Choosing the strain along [100] under uniaxial stress that gives Mn3CuAu2Sn2 (Amm2) a wanted density

This search concerns Mn3CuAu2Sn2 (Amm2) and its density. The target is 11.02 g/cm³, with a tolerance of 0.01 g/cm³. The setting to vary is the strain along [100] under uniaxial stress, and the runs use vdW-DF-C09 in SIESTA. Calculations are available only at -1, 0, +1 and +2 %.

At −1 %, the first run gives 11.15 g/cm³.

The current value is too high. From physics, stretching a crystal usually lowers its density. The search therefore moves to 0 %. This run gives 11.11 g/cm³.

A linear estimate from the last two runs puts the target near +2.2 %. The closest setting that can be used is +2 %. The run there gives 11.02 g/cm³.

The result falls inside the tolerance. The search is complete.

The runs described above are summarized in the next table. Their order is the order in which they were made.

\begin{tabular}{lr}
\hline
strain (\%) & density (g/cm³) \\
\hline
-1 & 11.15 \\
0 & 11.11 \\
2 & 11.02 \\
\hline
\end{tabular}